**Search over pressure for a target volume per atom in Nb2W2Se7S (P3m1)**

The aim is to find the pressure that brings the volume per atom of Nb2W2Se7S (P3m1) to 19.508 Å³, within 0.100 Å³. We answer this with r2SCAN+D3(BJ) in the unnamed code. The available settings are limited to 0, 2, 4 and 8 GPa.

At 0 GPa, the first calculation yields 20.919 Å³. We know that pressure lowers the volume per atom. As the present value is too high, the search continues with 4 GPa and obtains 19.549 Å³. This meets the target: at 4 GPa, the value is 19.549 Å³, after two runs in total.